Target: a volume per atom of 16.65 Å³ for NbWMo (Fmm2), within 0.03 Å³. Setting varied: biaxial strain in the (001) plane. Each run is calculated with PET-OMat-S in UPET 0.3.1. Only the settings 0, +1.2, +2.4 and +3.6 % are supported for runs.

The first run, at +3.6 %, gives 17.26 Å³. +1.2 % is chosen next because the value is too high and stretching a crystal usually gives it more volume. The calculation returns 16.86 Å³. From the last two runs, a linear estimate places the target at about -0.1 %. At 0 %, the nearest setting available, the result is 16.66 Å³. The target of 16.65 Å³ is met within the tolerance after three runs.

The following table records every run in the sequence in which it was carried out.

| strain (%) | volume per atom (Å³) |
|---|---|
| 3.6 | 17.26 |
| 1.2 | 16.86 |
| 0 | 16.66 |